# Searching among crystals of two elements for a chosen volume per atom

Among 12 crystals of two elements, I looked for one with a volume per atom of 17.3 Å³ within 1.0 Å³, calculating the volume per atom with LDA in VASP for one candidate at a time.

The table below gives the known mean atomic mass of every candidate.

```
candidate   structure  mean atomic mass (u)
La3Te4          I-43d                   132
RbBi        CsCl type                   147
SrLa        CsCl type                   113
Ni2H        CdI2 type                    39
LiF         CsCl type                    13
TiW              Cmmm                   116
GaAs        rock salt                    72
BN                 Cm                    12
LuSc3      Cu3Au type                    77
PtTe             R-3m                   161
SnO2              R3m                    50
Cd3Pd          I4/mmm                   111
```

Earlier results for crystals of two elements show that those with a higher mean atomic mass mostly have a larger volume per atom. I used this trend to guide the choice of candidates.

I started the search with PtTe, whose volume per atom came out as 22.0 Å³. This is too high, so I turned to a crystal with a lower mean atomic mass: RbBi, whose mean atomic mass is 147 u. It gave 36.5 Å³. For RbBi the value moved away from the target rather than toward it. The mean atomic mass therefore does not account for everything, but I kept using it as a guide. With the result too high, I selected SnO2, which has a lower mean atomic mass of 50 u. It yielded 12.1 Å³. A linear estimate from the last two results places the target near a mean atomic mass of 71 u. The nearest remaining candidate is GaAs, with 72 u, which gave 18.2 Å³. This agrees with 17.3 Å³ within the tolerance, so no further candidates needed to be examined.